Calculations with PBE in VASP are used to find the pressure at which the minimum direct gap of Sr2TiSnO6 (Fm-3m) comes to 3.17 eV, within 0.01 eV. The choice is limited to 0, 1.5, 3, 4.5 and 6 GPa, since these are the only settings at which runs can be made.

The search starts at 0 GPa, with a result of 3.06 eV. A result below the target from the first run, made at an extreme setting, leaves only one side of the range to explore. The search therefore moves to 3 GPa, where the value is 3.14 eV.

A straight line through the last two runs reaches the target at about 4.1 GPa. The nearest available setting is 4.5 GPa, which gives 3.17 eV. The target, 3.17 eV, is reached within the tolerance, so the search ends.

The table below lists every run described above, in the order in which it was made.

| pressure (GPa) | minimum direct gap (eV) |
|---|---|
| 0 | 3.06 |
| 3 | 3.14 |
| 4.5 | 3.17 |